Using GPAW with PBE, we screen 12 crystals of space group P3m1 one by one for a minimum optical phonon frequency of 25 cm⁻¹ within 6 cm⁻¹. From earlier calculations, the candidates have the following mean nearest-neighbour distances:

| candidate | mean nearest-neighbour distance (Å) |
|---|---|
| ZnSnTeSe | 2.669 |
| Al2SbP | 2.471 |
| Ge7Sn | 2.522 |
| TiNbC | 2.153 |
| Zn2TeS | 2.440 |
| NbCrCN | 2.103 |
| ZnCd2Te2Se | 2.666 |
| TiSi3C4 | 1.919 |
| YScInN3 | 2.326 |
| Al3P2N | 2.147 |
| Si3GeSn2 | 2.461 |
| ZnCuSeS | 2.334 |

Guided by earlier results, in which crystals of space group P3m1 with a larger mean nearest-neighbour distance mostly show a lower minimum optical phonon frequency, the search proceeds accordingly.

Al3P2N is tried first, with a minimum optical phonon frequency of 93 cm⁻¹. This is too high, so a crystal with a larger mean nearest-neighbour distance follows: Zn2TeS (2.440 Å), giving 51 cm⁻¹. The linear estimate is a mean nearest-neighbour distance of about 2.621 Å. ZnCd2Te2Se, whose mean nearest-neighbour distance is 2.666 Å, comes nearest and gives 28 cm⁻¹. This crystal meets the target of 25 cm⁻¹, ending the search after three runs.